**Screening of films that contain indium for a given band gap**

Among 10 films that contain indium, we searched for one with a band gap of 0.94 eV to within 0.05 eV. Each candidate was calculated in turn with PBEsol as implemented in VASP.

Earlier calculations provide the mean nearest-neighbour distance for every candidate. These values are given in the following table.

<table>
<tr><th>candidate</th><th>crystal structure</th><th>film</th><th>mean nearest-neighbour distance (Å)</th></tr>
<tr><td>AlIn2Sb2As(010)</td><td>Imm2</td><td>13.3 Å</td><td>2.626</td></tr>
<tr><td>In2Ge(110)</td><td>antifluorite</td><td>7.2 Å</td><td>2.901</td></tr>
<tr><td>GaIn4AsP4(010)</td><td>Cm</td><td>4.1 Å</td><td>2.427</td></tr>
<tr><td>Sc2AlIn2N5(100)</td><td>C2/m</td><td>18.3 Å</td><td>2.143</td></tr>
<tr><td>YScInN3(110)</td><td>I4mm</td><td>7.0 Å</td><td>2.238</td></tr>
<tr><td>InAlN2(11-20)</td><td>P3m1</td><td>6.6 Å</td><td>1.903</td></tr>
<tr><td>GaInPt(110)</td><td>half-Heusler</td><td>6.5 Å</td><td>2.616</td></tr>
<tr><td>InP(110)</td><td>zinc blende</td><td>18.7 Å</td><td>2.532</td></tr>
<tr><td>Sc3InN4(11-20)</td><td>R-3m</td><td>8.0 Å</td><td>2.142</td></tr>
<tr><td>SrMgIn(10-10)</td><td>–</td><td>9 Å, Mg at the surface</td><td>3.169</td></tr>
</table>

For films that contain indium, earlier results indicate that the band gap is mostly smaller where the mean nearest-neighbour distance is larger. The choice of candidates follows this trend. We started with SrMgIn(10-10), which gave 0.00 eV. The last result fell short of the target. We therefore moved to a smaller mean nearest-neighbour distance and calculated InP(110) (2.532 Å), obtaining 0.92 eV. It is therefore the crystal that was looked for. The search required two runs.